# Finding a target ionisation energy among films with (010) faces

Which of 12 films with (010) faces has an ionisation energy of 4.5 eV, within 0.1 eV? We calculate the ionisation energy for one candidate at a time, with PBE in CP2K 2026.2. We did not relax the structures again. They had been relaxed with PBEsol before.

Earlier calculations give the band gap of each candidate. The table below lists them.

```
candidate        crystal structure             film  band gap (eV)
AlGa3As2P2(010)                 Cm            5.9 Å           0.31
Sc2TiSiO7(010)                  Cm            8.7 Å           3.89
Na3Ag2Cl5(010)                Immm            8.3 Å           2.15
Ge2SnC3(010)                  Imm2  5.0 Å, H-capped           2.65
ZrTiS4(010)                 P2_1/m            7.3 Å           0.96
AlInCu2O4(010)                C2/m            7.6 Å           0.20
BaSeO3(010)                 P2_1/m            5.6 Å           4.44
Ge2SiN4(010)                P2_1/m            4.5 Å           0.56
RbK5Cl6(010)                  C2/m            6.7 Å           4.06
LuTaO4(010)                   P2/c            5.4 Å           4.70
AlGa2As3(010)                 Imm2            6.0 Å           0.24
ScTaO4(010)                   P2/c           11.4 Å           4.04
```

We choose the next candidate with a rule from earlier results. For films with (010) faces, the ionisation energy is mostly higher when the band gap is larger.

1. First we calculate Sc2TiSiO7(010). Its ionisation energy is 6.4 eV.
2. This is too high. So we pick a crystal with a smaller band gap: AlGa3As2P2(010), with 0.31 eV. It gives 5.3 eV.
3. The value is above the target. Next comes AlInCu2O4(010), whose band gap is smaller at 0.20 eV. The result is 4.5 eV.

This is the crystal we want. It took three runs to find it.